### Biaxial strain in the (100) plane and the mean nearest-neighbour distance of ScCrMo2 (P2/m): locating a target value

We want the mean nearest-neighbour distance of ScCrMo2 (P2/m) to be 2.6412 Å, within 0.0040 Å. The question is which biaxial strain in the (100) plane gives this. Calculations with PBE in SIESTA 5.4.2 answer it. A calculation is possible at -2, -1, 0, +1 and +2 %, but at no other setting.

The first setting is -2 %. The value there is 2.6332 Å. We have a value that is too low. It is known that stretching a crystal usually moves its atoms apart. This points to 0 % as the next setting. That run gives 2.6769 Å.

The target lies between the results at -2 % and 0 %. So the next run is at -1 %, between the two. It gives 2.6548 Å. The answer is that no available setting works. The target 2.6412 Å lies between the results of the neighbours -2 % and -1 %, and both are outside the tolerance. The closest is -2 %, giving 2.6332 Å. A straight line through the two results reaches the target near -1.6 %.

The table below lists all runs described above, in the order in which they were made.

```
strain (%)  mean nearest-neighbour distance (Å)
-2                                       2.6332
0                                        2.6769
-1                                       2.6548
```